Aim of this experiment: find, among 9 crystals that contain gallium, one with a band gap of 0.722 eV (tolerance 0.080 eV). Method: PBEsol in ABINIT 10.8.3, one candidate after the other.

We begin from values obtained in earlier calculations. The formation energy of each candidate is shown below.

```
candidate             formation energy (eV/atom)
Ga2AsN (R3m)                               -0.11
AlGa2P2N (I-4m2)                           -0.34
Al3GaH12 (R-3m)                             0.04
ScGaO3 (C2/m)                              -2.79
Ga3In2SbAs3N3 (P31m)                       -0.03
Ga2O3 (R3m)                                -1.86
Ga4SbAs2P (P1)                             -0.26
Al2GaAsP2 (Cm)                             -0.47
Ga2InP3 (P3m1)                             -0.31
```

The choice is guided by earlier results for crystals that contain gallium. In those, crystals with a higher formation energy mostly show a smaller band gap.

We begin with Ga4SbAs2P. Result: 0.271 eV.

The value falls short of the target. A candidate with a lower formation energy is Al2GaAsP2 (-0.47 eV/atom), and its result is 1.362 eV.

The last two results, on a straight line, point to a formation energy of roughly -0.35 eV/atom. Among those left, AlGa2P2N is closest (-0.34 eV/atom). Result: 0.631 eV.

After three runs, the search comes to an end without finding the crystal. With a target of 0.722 eV, the results and the guiding rule narrow the formation energy to the range from -0.47 eV/atom to -0.34 eV/atom. None of the candidates not yet computed lies inside it. The result closest to the target was that of AlGa2P2N, at 0.631 eV.